The target is a static permittivity of 14.3 for SiO2 (rutile), within 0.2. To find the biaxial strain in the (001) plane that gives it, runs with PBEsol in Quantum ESPRESSO 7.5 were made. Calculations can only be run at -1.5, 0, +1.5 and +3 %.

The first run, at 0 %, gives 10.9. With the value below the target and only one run so far, a second run at +3 % is needed. It yields 14.2. After two runs, the setting +3 % gives 14.2, which meets the target.